### Finding the biaxial strain in the (100) plane that gives NaFeO2 (C2/m) a chosen band gap

We want the biaxial strain in the (100) plane that brings the band gap of NaFeO2 (C2/m) to 0.225 eV. A deviation of up to 0.006 eV is accepted. The runs use PBE, in Quantum ESPRESSO 7.5. We can only run the calculations at 0, +0.8, +1.6 and +2.4 %.

We start at 0 %. The result is 0.182 eV. The first setting was the outermost one available. Its value was too low. So the remaining choices all lie on one side. We try +0.8 % next and obtain 0.223 eV. The target is met, so the search finishes.